For ZrHfO4 (Pmmn), we look for the strain along [010] under uniaxial stress at which the band gap comes to 4.088 eV within 0.008 eV. All runs use PBE and are done in GPAW. Runs can be done at 0, +1, +2 and +3 %, but not at any setting in between or beyond.

Our starting point is 0 %, which gives 4.190 eV. The first run used the setting at one end of the range, and its value came out too high. That leaves only settings on one side, so the next run uses +1 %. It gives 4.152 eV. A straight line through the last two runs reaches the target at about +2.7 %. The nearest available setting is +3 %, which gives 4.071 eV. Since the results at +1 % and +3 % bracket the target, we try +2 %, which lies between them, and get 4.109 eV. Between +2 % and +3 %, two neighbouring settings, the result crosses the target of 4.088 eV, yet neither result is close enough to count. The best we can offer is +3 %, which gives 4.071 eV. Linear interpolation places the target near +2.6 %.